### Searching crystals that contain titanium for a given density

This section searches 10 crystals that contain titanium for a density of 5.482 g/cm³, with a tolerance of 0.100 g/cm³. The calculations use SevenNet-0 in SevenNet 0.13.0 and proceed candidate by candidate. For each candidate, the mean atomic mass is known in advance, as listed below.

```
candidate	structure	mean atomic mass (u)
Ba2SrTi3O9	Cm	43.3
LiTiO2	R-3m	21.7
Ti3GeO8	Cm	28.7
Ti2C	Fd-3m	35.9
Ti4CrFe2Cu	R3m	52.3
ZrTi3O8	C222	30.2
TiWN2	P-6m2	64.9
MgTiBi2O6	R-3	58.6
TiMoC2	P-3m1	42.0
KScTi2O6	Pmm2	27.6
```

The choice is guided by a trend seen in earlier results for crystals that contain titanium. In these, the density is mostly higher where the mean atomic mass is higher.

We begin with MgTiBi2O6, which gives 7.603 g/cm³.

This is too high, so a crystal with a lower mean atomic mass comes next. It is Ba2SrTi3O9, with a mean atomic mass of 43.3 u, and it gives 5.472 g/cm³.

The tolerance is satisfied. The search ends with this crystal.